For Ta2SN (Amm2), the density should reach 12.34 g/cm³, within 0.01 g/cm³. The strain along [010] under uniaxial stress needed is found with PBEsol in VASP 6.6.1. Calculations are available only at -2.4, -1.2, 0, +1.2 and +2.4 %.

A first run at 0 % yields 12.31 g/cm³. −1.2 % comes next and gives 12.38 g/cm³. It was chosen because the value so far is too low and stretching a crystal usually lowers its density. The target of 12.34 g/cm³ falls between the results for the adjacent settings −1.2 % and 0 %, and neither is within the tolerance. Interpolation gives about −0.5 %. Of the settings available, 0 % is closest, with 12.31 g/cm³.